At which share of B replaced by Al does the density of BP (zinc blende) reach 3.0 g/cm³, within 0.1 g/cm³? This is answered by calculations with WC in ABINIT. The setting can take only the values 0, 25, 50, 75 and 100 %, and each run uses one of these.

A first calculation at 25 % gives 2.8 g/cm³. The value is too low. To learn which way it moves, a second run is made at 75 %, and the result is 2.5 g/cm³. The result moved in the wrong direction. A run at 0 %, on the other side, gives 3.0 g/cm³. This agrees with the target of 3.0 g/cm³ to within the tolerance, which ends the search after three runs.